### Finding the pressure that gives InSb (zinc blende) its wanted lattice parameter a

For InSb (zinc blende), we search for the pressure that brings the lattice parameter a to 6.4575 Å, within 0.0200 Å. Each run uses PBE in CP2K 2026.2. Only the settings 0, 2, 4 and 8 GPa are available for a run, and the search stays within them.

At 0 GPa, the first calculation yields 6.6523 Å. At this point the value is too high. The next run uses 2 GPa, because pressure usually shortens the lattice parameters, and it gives 6.5455 Å.

A straight line through the last two runs reaches the target at about 3.6 GPa. The nearest available setting is 4 GPa, and it gives 6.4595 Å. The search ends here, since the result matches 6.4575 Å within the tolerance.